Finding the strain along [010] under uniaxial stress at which GaInN2 (Pmn2_1) reaches a target band gap

At which strain along [010] under uniaxial stress does the band gap of GaInN2 (Pmn2_1) reach 1.316 eV, within 0.009 eV? This section answers the question with HSE06@PBE calculations in GPAW 26.7.0. All calculations start from structures relaxed beforehand with PBE. Calculations are available only at -2, -1, 0, +1 and +2 %.

The first run, at +2 %, gives 1.174 eV. A value that is too low at the extreme setting of the range leaves only one direction open. The search continued with 0 % and obtained 1.273 eV. A linear estimate from the last two runs places the target near -0.9 %. The closest setting that can be used is -1 %, and it yields 1.315 eV. This lies within the tolerance, and the search ends after three runs.